Out of 12 crystals that contain silicon, we want the one with a band gap of 7.143 eV, within 0.300 eV. Candidates are calculated in turn with r2SCAN+D3(BJ), using the unnamed code.

The table shows the volume per atom of every candidate, taken from earlier calculations.

```
candidate,structure,volume per atom (Å³)
ZrSi3S8,P2/m,19.28
Sr2SiO4,I4/mmm,11.86
HfSiO4,I4_1/amd,10.71
Ca2SiO4,I4/mmm,10.45
Li2SiF6,P321,9.46
SiH9C3Cl,P2_1/m,10.84
Si2GeSn3N8,Cm,10.88
Li6Si2SnF18,P3,10.01
ZrSi3S8,P-3m1,19.35
Zr3SiS8,P-3m1,21.66
Li6SiSn2F18,P3,10.57
SiS2,CdI2 type,18.10
```

The choice follows a trend seen for crystals that contain silicon. Earlier results show that a larger volume per atom mostly comes with a smaller band gap.

The first candidate is SiH9C3Cl, and its band gap comes out as 6.474 eV. That is too low, so the next pick has a smaller volume per atom: Li2SiF6, at 9.46 Å³. It gives 9.694 eV. Drawing a line through the last two points, the target sits near a volume per atom of 10.55 Å³. Li6SiSn2F18 comes closest with 10.57 Å³ and gives 6.651 eV. A straight line through the last two results puts the target at a volume per atom of about 10.39 Å³. The nearest remaining candidate is Ca2SiO4, at 10.45 Å³, and it gives 4.901 eV. The result for Ca2SiO4 moved away from the target, against the rule of thumb, so volume per atom is not all that counts. We continue. Since that is too low, we choose Li6Si2SnF18, with a smaller volume per atom of 10.01 Å³, and obtain 7.134 eV. That matches the target 7.143 eV within the tolerance, so this is the crystal we wanted.